This record follows a search through 12 crystals that contain niobium for a mean nearest-neighbour distance of 2.13 Å, within 0.02 Å. Each candidate is calculated in turn with PET-OMat-S, using UPET 0.3.1. The mean atomic mass of each candidate is already known and is listed below.

```
candidate	structure	mean atomic mass (u)
NbWB4	P-6m2	53
NbGaGeC	P3m1	62
TaNb3	P4/mmm	115
NbVN2	P6_3/mmc	43
NbAgN2	R-3m	57
Ca2NbFeO6	Amm2	32
Ti3Nb2N5	R-3m	40
Zr2NbC	P6_3/mmc	72
LuNbO4	P-4m2	55
ZrTiNb2O8	Pmm2	38
NbCoSn	half-Heusler	90
Nb2Al3Ir	P6_3/mmc	76
```

For crystals that contain niobium, earlier results suggest that a higher mean atomic mass usually comes with a larger mean nearest-neighbour distance, and the search follows this. Starting with ZrTiNb2O8, we obtain 2.03 Å. The value lies below the target. The next candidate, NbVN2, has a higher mean atomic mass of 43 u and yields 2.12 Å. That matches the target of 2.13 Å, so this crystal is the one sought.